## The pressure required for a prescribed density in CuPd (CsCl type)

At which pressure does CuPd (CsCl type) attain a density of 10.865 g/cm³ within 0.030 g/cm³? I address this question with PBEsol in Quantum ESPRESSO. Only the settings 0, 3, 6 and 12 GPa could be computed, so the answer has to be chosen from among them.

The initial run at 6 GPa gives a value of 11.193 g/cm³. At this point my result was too high. It is known that pressure raises the density, so the next setting I chose was 3 GPa, and it yielded 11.037 g/cm³. Drawing a straight line through the two most recent results, I place the target at about -0.3 GPa. The calculation at 0 GPa, the closest setting available, yields 10.871 g/cm³. The result agrees with 10.865 g/cm³ within the tolerance, which concluded the search. In total I made three runs.